**Finding the share of Mn replaced by Li that gives MnBr2 (sheet) a chosen maximum gap near the Fermi level**

The question here is at which share of Mn replaced by Li the maximum gap near the Fermi level of MnBr2 (sheet) reaches 1.48 eV, within 0.02 eV. I answered it with PBE calculations in GPAW. Results can be computed for 0, 8.33, 14.29 and 25 %, but not for any other setting.

The first calculation is at 0 %. The result is 1.96 eV. A value above the target at the end of the range leaves only one direction open. The run with 14.29 % comes next and gives 1.77 eV. The direction of the last step was correct. It was just too small. A run further on, at 25 %, gives 1.48 eV. This is within the tolerance. The search is complete.